**Strain along [100] under uniaxial stress needed for a chosen uniaxial stress in AlGa2InAs4 (Pm)**

Question: at which strain along [100] under uniaxial stress does the uniaxial stress of AlGa2InAs4 (Pm) come to −1.4 GPa, within 0.1 GPa? I answer it with PBEsol calculations in GPAW. Runs are possible at -1.5, -0.75, +0.75 and +1.5 % only.

Starting point +1.5 %. Result: 1.4 GPa. I need to correct a value that is too high. Given that more stretching needs more tensile stress, the setting to try is −0.75 %. It yields −0.7 GPa.

The last two points, joined by a straight line, put the target near −1.50 %. Closest available: −1.5 %. It gives −1.4 GPa. That meets the target of −1.4 GPa, and I end the search.

The table lists every run so far, in the order of execution.

\begin{tabular}{lr}
\hline
strain (\%) & uniaxial stress (GPa) \\
\hline
1.5 & 1.4 \\
-0.75 & -0.7 \\
-1.5 & -1.4 \\
\hline
\end{tabular}